Goal: the biaxial strain in the (001) plane at which the effective hole mass of Ge3PbSe4 (Pm) reaches 0.43 mₑ, within 0.02 mₑ. Calculations use GLLB-SC in GPAW 26.7.0. Geometry relaxation was done separately, using r2SCAN+rVV10. The available settings are -1.5, 0, +1.5 and +3 %. No others can be run.

The first run is at 0 %. It gives 0.50 mₑ. Above target. With one point the trend is unknown, so -1.5 % is tried next. Result: 0.44 mₑ. This lies within the tolerance. The search ends.